The shear strain between [1-100] and [0001] at which Y2Sc2Al3N7 (R-3m) reaches the wanted minimum direct gap

For Y2Sc2Al3N7 (R-3m), we want a minimum direct gap of 1.095 eV (within 0.010 eV) and ask which shear strain between [1-100] and [0001] gives it. Calculations with PBE in VASP 6.6.1 were used to find out. Only the settings 0, +1.8, +3.6 and +5.4 % were possible for the runs.

At 0 %, the result is 1.310 eV. The value from the first run, at the extreme setting, was too high. With only one direction left to go, we moved on to +1.8 %. This run gave 1.252 eV. A straight line through the last two runs reaches the target at about +6.7 %. The nearest setting we can use is +5.4 %, and it gives 1.100 eV. That lies within the tolerance of the target, so no more runs are needed.